Among 15 point defects in crystals that contain selenium, I look for one whose change in volume per atom is -1.078 % within 0.100 %. Each candidate gets its own PET-OMat-S calculation in UPET. For each candidate, the distance to the site's neighbours from earlier calculations is:

```
candidate    crystal structure                                                             defect  mean distance to neighbours (Å)
SnPb4TeSe4                  Cm                                         Sb-doped, cell of 30 atoms                           2.9858
ZnCd5Se2S4                  Cm                                         Br-doped, cell of 24 atoms                           2.8847
SrAgBiSe3               P2_1/m                                         Hf-doped, cell of 24 atoms                           2.7433
InCuSe2                  I-42d                                         Hg-doped, cell of 32 atoms                           2.6921
Nb3Se4                  P6_3/m                                         Br-doped, cell of 42 atoms                           2.8261
Cu2ZnSnSe4               I-42m                                                             25% Ge                           2.5146
CdSnSe2                 P4/mmm                                         Al-doped, cell of 32 atoms                           2.6816
PtSe                  P4_2/mmc                                         As-doped, cell of 32 atoms                           2.4253
BeCdHgSe3                 P3m1                                         Au-doped, cell of 24 atoms                           2.5891
ZnCd3Se4                  P3m1                                                           8.33% Al                           2.4562
TiZnCdSe4                  I-4  In-doped, −3% biaxial strain in the (001) plane, cell of 35 atoms                           2.6346
PbSe                 rock salt                                         Sb-doped, cell of 32 atoms                           3.0190
Zn3HgSeS3                 P3m1                                         Li-doped, cell of 32 atoms                           2.4331
Mg2Pb4Se3S3                 Cm                                         As-doped, cell of 24 atoms                           2.9600
Hg4TeSe3                  P3m1                                         Ag-doped, cell of 32 atoms                           2.7156
```

I choose the next candidate using a trend seen earlier for point defects in crystals that contain selenium: where the distance to the site's neighbours is larger, the change in volume per atom is mostly larger as well. For Cu2ZnSnSe4 with 25% Ge, the first candidate, the change in volume per atom comes out as -0.503 %. The result is above the target. Next is Li-doped Zn3HgSeS3, with a smaller distance to the site's neighbours of 2.4331 Å, which gives -2.487 %. A linear estimate from the last two results gives a distance to the site's neighbours of roughly 2.4910 Å. The closest remaining candidate is ZnCd3Se4 with 8.33% Al (2.4562 Å), which yields -1.058 %. With this crystal the search is complete after three runs.